### Finding the biaxial strain in the (100) plane at which Al2Cu2TeS3 (C2) reaches a set minimum direct gap

I want the biaxial strain in the (100) plane that brings the minimum direct gap of Al2Cu2TeS3 (C2) to 1.77 eV, within 0.01 eV, and I find it through MVS calculations in VASP. I took the structures from an earlier relaxation with r2SCAN. The workflow only runs at a fixed set of settings, so I can choose among 0, +0.75, +1.5 and +2.25 % and no other values.

I start at 0 %, which gives 1.87 eV. Because the first run, at the end of the range, gave a value that was too high, I could only move in one direction. I chose +1.5 % and obtained 1.80 eV. A straight line through the last two runs reaches the target at about +2.14 %. The nearest available setting is +2.25 %, which gives 1.77 eV. The search is complete after three runs, as the result falls within the tolerance.

I collect all of the runs in the following table, in the order in which they were made.

| strain (%) | minimum direct gap (eV) |
|---|---|
| 0 | 1.87 |
| 1.5 | 1.80 |
| 2.25 | 1.77 |